# Finding the biaxial strain in the (001) plane at which Ge3SnTeSe3 (Pm) has a given density

The task is to find the biaxial strain in the (001) plane at which Ge3SnTeSe3 (Pm) has a density of 5.94 g/cm³. A deviation of 0.02 g/cm³ is allowed. Each run is a calculation with rev-vdW-DF2, done in VASP. A calculation is possible at -4.5, -3, -1.5 and 0 %, but at no other setting.

The first run is at 0 %. It gives 5.61 g/cm³. The value so far is too low. We know that stretching a crystal usually lowers its density. So the next setting is -3 %, on the side this points to. It gives 5.85 g/cm³. The last two runs define a straight line. On it, the target lies at roughly -4.1 %. The closest setting we can use is -4.5 %, which gives 5.95 g/cm³. The result lies within the tolerance. We are done after three runs.